### Finding the strain along [100] under uniaxial stress that gives Si2GeN4 (Imma) the wanted volume per atom

The goal is to find the strain along [100] under uniaxial stress at which the volume per atom for Si2GeN4 (Imma) comes to 8.98 Å³, within 0.01 Å³. I ran PBEsol calculations in VASP at several settings. For reference, the setup only allows runs at -1.2, 0, +1.2 and +2.4 %.

I started at 0 % and got 8.85 Å³.

The current value is too low, and stretching a crystal usually gives it more volume. That makes +2.4 % the sensible next step. It gave 8.98 Å³. Good enough, as it's inside the tolerance, and the search ends there.